Among 15 crystals of space group Cmc2_1, the aim is to find a crystal with a minimum direct gap of 4.67 eV, within 0.20 eV. Each candidate is calculated in turn, using HSE06@PBE in GPAW. A prior relaxation with PBEsol provided the crystal structures on which these calculations are based.

Already known for every candidate, the mean atomic mass is given in the following table.

\begin{tabular}{lr}
\hline
candidate & mean atomic mass (u) \\
\hline
K2Se3 & 63.0 \\
Li2PNO2 & 15.1 \\
Ba2InSbSe5 & 100.7 \\
Ba2InSbS5 & 74.6 \\
Ba2CaAs2 & 92.9 \\
Al2GaN3 & 27.6 \\
Sr2YInSe5 & 86.0 \\
ZnCd2Te3 & 112.2 \\
Ge3N2O3 & 36.7 \\
ZnGeO2 & 42.5 \\
Ba2InSbTe5 & 127.7 \\
Ga2InAs3 & 79.8 \\
Si2N2O & 20.0 \\
In2BN3 & 47.1 \\
GeSb2O5 & 49.5 \\
\hline
\end{tabular}

Earlier results for crystals of space group Cmc2_1 indicate that a higher mean atomic mass mostly goes with a smaller minimum direct gap, and the workflow uses this to choose among the candidates.

1. Starting the search, Sr2YInSe5 is calculated first and gives 2.17 eV.
2. This is too low, so the next candidate should have a lower mean atomic mass. The choice is Ge3N2O3, whose mean atomic mass is 36.7 u, and it gives 2.74 eV.
3. The result falls short of the target, so the search moves to Si2N2O, whose mean atomic mass of 20.0 u is lower. It gives 6.51 eV.
4. A linear estimate based on the last two results points to a mean atomic mass of about 28.2 u, so Al2GaN3, whose mean atomic mass of 27.6 u is nearest among those left, is calculated next. It gives 4.69 eV.

With this value the crystal meets the requirement, and no further candidates need to be calculated.